The biaxial strain in the (0001) plane at which ZnGeO3 (R3c) reaches a desired mean nearest-neighbour distance

This search asks which biaxial strain in the (0001) plane gives ZnGeO3 (R3c) a mean nearest-neighbour distance of 1.884 Å, to within 0.002 Å. Each step is a PET-MAD-S 1.6 calculation in UPET. Each candidate setting must come from this list: -2, -1, 0, +1 and +2 %.

A first calculation at -2 % yields 1.874 Å.
The value so far is too low. Since stretching a crystal usually moves its atoms apart, the next run moves to -1 %, which gives 1.883 Å.
This one is within the tolerance, and the search finishes.